**The biaxial strain in the (10-10) plane at which NaZr2BiO6 (R3) attains a given minimum direct gap**

To determine the biaxial strain in the (10-10) plane at which NaZr2BiO6 (R3) attains a minimum direct gap of 3.23 eV, within 0.02 eV, a series of PBEsol calculations was carried out in GPAW. Calculations are available only at -2, -1, 0, +1 and +2 %, so the search is confined to these settings.

The value obtained at +2 %, the starting point, is 3.42 eV.
With the first run placed at one end of the range of settings and its result too high, the remaining candidates all lay on one side, and the following run, at +1 %, gave 3.33 eV.
Drawing a straight line through the last two points suggests a setting of about -0.1 %. The calculation at 0 %, the nearest possible value, gives 3.24 eV.
That result falls within the tolerance, which brought the search to an end.